**Which of the crystals that contain germanium reaches the wanted effective hole mass**

Target: an effective hole mass of 0.73 mₑ ± 0.06 mₑ, among 9 crystals that contain germanium. Each effective hole mass is calculated individually with rev-vdW-DF2 in VASP. The table lists the band gap of each candidate, taken from earlier calculations.

| candidate | structure | band gap (eV) |
|---|---|---|
| Ge4Se3S | Cmc2_1 | 0.8 |
| Ge4Te3Se | Pmc2_1 | 0.5 |
| Ge4Se3S | Pmc2_1 | 0.7 |
| MgHfGe2O5 | P3m1 | 0.8 |
| GeSnS2 | P1 | 0.9 |
| GeBiSbTe4 | P2/m | 0.4 |
| GePbI2Cl2 | R-3m | 1.2 |
| MgSi2GeO6 | R3 | 3.0 |
| Ge2SbSe2I3 | Cmcm | 0.5 |

Among crystals that contain germanium, a larger band gap has mostly gone with a larger effective hole mass in earlier results. The search uses this to pick candidates.

The first candidate is Ge4Te3Se, with an effective hole mass of 0.11 mₑ. Below the target, so the search turns to a larger band gap. Ge4Se3S (Cmc2_1), at 0.8 eV, yields 0.37 mₑ. From a linear estimate, the target lies at a band gap of about 1.2 eV. Among the candidates left, GePbI2Cl2 is closest with 1.2 eV, giving 1.53 mₑ. A straight line through the two latest results suggests a band gap of about 0.9 eV. The next run is for GeSnS2, at 0.9 eV, and gives 0.41 mₑ. No untried candidate has a band gap between 0.9 eV and 1.2 eV, which is where the results and the search rule place the wanted crystal. The search therefore stops after four runs. Of all results, the one for GeSnS2 came closest, at 0.41 mₑ.